**Which of the crystals of space group P-4m2 has the wanted lattice parameter a**

Which of 9 crystals of space group P-4m2 has a lattice parameter a of 3.563 Å, within 0.020 Å? We calculate the lattice parameter a for one candidate at a time, using RPBE in Quantum ESPRESSO. We already know the mean atomic mass for all candidates. The table shows these values.

| candidate | mean atomic mass (u) |
|---|---|
| ScAlN2 | 24.99 |
| GaAlN2 | 31.18 |
| AlBN2 | 16.45 |
| YTaO4 | 55.64 |
| LuTaO4 | 69.99 |
| GaInN2 | 53.14 |
| LuNbO4 | 55.31 |
| MgZnO2 | 30.42 |
| NbAlO4 | 30.65 |

Among crystals of space group P-4m2, a higher mean atomic mass mostly goes with a larger lattice parameter a. This is known from earlier results. It guided my choice. Our first candidate is NbAlO4, with a calculated lattice parameter a of 3.414 Å. This is too low. So we pick a crystal with a higher mean atomic mass: GaAlN2, with 31.18 u. It gives 3.181 Å. GaAlN2 did not behave as expected. Its result is further from the target. This shows that mean atomic mass is not the only factor. We keep searching. Since the result is too low, we look for a higher mean atomic mass. LuNbO4 has 55.31 u. Its result is 3.576 Å. This result is within the tolerance, so the search is over. This is the crystal we wanted.